**Searching crystals of space group P-3m1 for a target elastic constant C44**

This section identifies which of 15 crystals of space group P-3m1 has an elastic constant C44 of 91.6 GPa, within 5.0 GPa. We calculated candidates one by one with PBEsol in GPAW. We list below the mean nearest-neighbour distance of each candidate. The values come from earlier calculations.

| candidate | mean nearest-neighbour distance (Å) |
|---|---|
| CaMg2Bi2 | 2.99 |
| Mg3As2 | 2.67 |
| KAgCl2 | 2.83 |
| Ta2Mo | 2.75 |
| TiTaN2 | 2.16 |
| LiGaS2 | 2.50 |
| KTlBr2 | 3.27 |
| SnPb2Te2S | 3.05 |
| TaNbC | 2.18 |
| Ge3SeS2 | 2.69 |
| Si2Ge | 2.38 |
| K2AgI3 | 3.26 |
| SnPb2Se3 | 3.01 |
| NbMo2 | 2.73 |
| Li2CuBr3 | 2.68 |

The choice of candidates followed a trend from earlier results for crystals of space group P-3m1. In these, the elastic constant C44 mostly falls as the mean nearest-neighbour distance rises.

1. We began with LiGaS2, which gives 23.6 GPa.
2. The result falls short of the target. TiTaN2, with its smaller mean nearest-neighbour distance of 2.16 Å, gives 216.6 GPa.
3. The linear estimate for the mean nearest-neighbour distance is 2.38 Å. Among those left, Si2Ge is closest, at 2.38 Å. Its value is 52.2 GPa.
4. To raise the result, we chose TaNbC, whose mean nearest-neighbour distance is smaller (2.18 Å). This gives 88.9 GPa.

This crystal meets the target of 91.6 GPa, and the search ends.